## Finding a crystal of a chosen minimum direct gap among crystals that contain sulfur

The 13 candidates are crystals that contain sulfur, and the aim is a minimum direct gap of 1.02 eV within 0.05 eV. Calculations use r2SCAN+D3(BJ) in the unnamed plane-wave code, one candidate per run.

Values of mean nearest-neighbour distance from earlier calculations are given for each candidate in the table below.

```
candidate           mean nearest-neighbour distance (Å)
V2Pd3S8 (P-3m1)                                   2.180
Sb4Te3Se2S (Cm)                                   2.882
Y2Bi2Te3S3 (Pm)                                   2.800
SnSeS (P-3m1)                                     2.626
SiS2 (CdI2 type)                                  2.301
In3TeSeS (Cm)                                     2.629
Mo2TeS3 (Pmn2_1)                                  2.451
WS2 (R3m)                                         2.404
InS (R3m)                                         2.521
PtSnSe2S2 (Pm)                                    2.472
Zr2Hf3Se7S3 (P3m1)                                2.634
ZrSO (P4/nmm)                                     2.371
TiPtSe2S2 (Pm)                                    2.412
```

The choice was guided by earlier results for crystals that contain sulfur: where the mean nearest-neighbour distance is larger, the minimum direct gap is mostly smaller.

1. A first calculation, for SnSeS, gives 1.60 eV.
2. The value lies above the target. A larger mean nearest-neighbour distance is therefore sought, and Y2Bi2Te3S3, at 2.800 Å, gives 0.91 eV.
3. The value lies below the target. A smaller mean nearest-neighbour distance is therefore sought, and Zr2Hf3Se7S3, at 2.634 Å, gives 1.32 eV.

No crystal was found after three runs. A mean nearest-neighbour distance between 2.634 Å and 2.800 Å is indicated by the results and by the rule that guided the search. No untried candidate lies in this interval. The nearest value obtained was 0.91 eV, for Y2Bi2Te3S3.